# Tuning the uniaxial stress of Ga3AlAs4 (P3m1) through the strain along [0001] under uniaxial stress

To find the strain along [0001] under uniaxial stress for which the uniaxial stress of Ga3AlAs4 (P3m1) equals 1.1 GPa within 0.2 GPa, we run a series of PBEsol calculations in GPAW. The choice is restricted to the settings -1.5, -0.75, +0.75 and +1.5 %, since runs are possible at these values only.

The search begins at -0.75 %, with a result of -1.1 GPa.

So far the value is too low. Since more stretching needs more tensile stress, the next run moves to the side that this points to, with +0.75 %, and gives 1.0 GPa.

This meets the tolerance, and the search ends here, having taken two runs in total.